At which biaxial strain in the (11-20) plane does ZnCdTeSe (P3m1) have a density of 5.370 g/cm³, within 0.007 g/cm³? Calculations with PBE in GPAW provide the answer. The calculations can only be run at the following settings: 0, +0.75, +1.5 and +2.25 %.

Our first run is at 0 %. It gives 5.419 g/cm³. Our current result is too high. We know from physics that stretching a crystal usually lowers its density. This points to +1.5 % as the next setting, and the calculation gives 5.325 g/cm³. The linear estimate from the last two runs is about +0.78 %. The nearest available setting is +0.75 %, and there the value is 5.373 g/cm³. With this value inside the tolerance, the search is complete after three runs.